**Search for a target mean nearest-neighbour distance among crystals of four elements**

The search looks among 14 crystals of four elements for one with a mean nearest-neighbour distance of 2.739 Å, within 0.030 Å. Candidates are calculated one by one with PET-OMat-S in UPET 0.3.1. The table lists the known mean atomic mass of every candidate.

| candidate | structure | mean atomic mass (u) |
|---|---|---|
| Y2AlCo2As | P4mm | 66 |
| AlGaSbN | Pmm2 | 58 |
| ZrCr3CN3 | P3m1 | 38 |
| ZnCu2GeS4 | Pmn2_1 | 49 |
| MnFe3Co2Pt2 | Pmmm | 91 |
| Sr2FeWSe6 | Fm-3m | 89 |
| MnFeCo2Ni4 | P-4m2 | 58 |
| Zr2HfMoB8 | Pmmm | 45 |
| YAl2InN4 | P2/m | 39 |
| MnFe2Ni4Pt | Pmm2 | 75 |
| MgZnIn4O8 | F-43m | 48 |
| Zn2PbSe2S | P-3m1 | 88 |
| MnCdSeS | R3m | 70 |
| Ni2Ir2SiGe | P3m1 | 100 |

For crystals of four elements, earlier results link the mean atomic mass to the mean nearest-neighbour distance: where the mean atomic mass is higher, the mean nearest-neighbour distance is mostly larger. The choice of candidates follows this.

First, YAl2InN4 is calculated: 2.150 Å.

Since the value is below the target, Zn2PbSe2S is chosen for its higher mean atomic mass of 88 u. Its result is 2.731 Å.

This crystal meets the target of 2.739 Å, so the search stops here.